### Setting the strain along [010] under uniaxial stress to obtain a target density for TaNbSe3 (P2_1/m)

Our question concerns TaNbSe3 (P2_1/m): what strain along [010] under uniaxial stress brings its density to 8.411 g/cm³, give or take 0.010 g/cm³? To find out, we run PBE calculations in GPAW 26.7.0. For this task, the runs have been set up at -3, -1.5, 0, +1.5 and +3 % and at no other settings.

The first calculation, at 0 %, yields 8.270 g/cm³. Since the value is too low and stretching a crystal usually lowers its density, there is no need to test settings on the other side. The next run, at -3 %, produces 8.411 g/cm³. This result is within the tolerance, which completes the search.